Finding the biaxial strain in the (001) plane that sets the density of ZrNbN2 (P4/mmm)

The target is a density of 7.86 g/cm³ for ZrNbN2 (P4/mmm), with a tolerance of 0.01 g/cm³. The biaxial strain in the (001) plane is varied, and each setting is calculated with PBEsol in Quantum ESPRESSO. Only the values -0.5, 0, +0.5 and +1 % can be sampled in the calculations.

The search begins at 0 %, which gives 7.92 g/cm³.

The value is too high at this point. We moved to +0.5 %, since stretching a crystal usually lowers its density. The new value is 7.86 g/cm³. This is within the tolerance of the target. The search ends here.